## Target effective hole mass among crystals of four elements

Target: an effective hole mass of 1.300 mₑ ± 0.040 mₑ, sought among 11 crystals of four elements. Each candidate is a separate LDA calculation in SIESTA. The crystal structures had been relaxed beforehand with PBE+D3(BJ), not with the method used for these calculations.

Values of band gap from earlier calculations are listed for every candidate below.

```
candidate	band gap (eV)
NbSeSBr2 (P-1)	1.178
HfTi3N4Cl4 (Cmm2)	0.734
CaMg2HgO4 (R3m)	1.382
Al4TeSe2S (P3m1)	0.532
ZrHfI2N2 (R3m)	0.600
Ga2In2Se3S (P3m1)	0.420
ZnCdSn2O4 (P4mm)	1.037
ZrHfSeS3 (P3m1)	0.380
WMoTe2Se2 (Pm)	0.769
PtSn2SeS5 (P3m1)	0.331
Sb2SeSI2 (Pmc2_1)	1.196
```

The choice was guided by earlier results for crystals of four elements: where the band gap is larger, the effective hole mass is mostly larger as well.

A first calculation for HfTi3N4Cl4 returns 0.337 mₑ. The value is below the target, so CaMg2HgO4 is chosen for its larger band gap of 1.382 eV. Its result is 1.321 mₑ. The result lies within the tolerance, which makes this the crystal being looked for.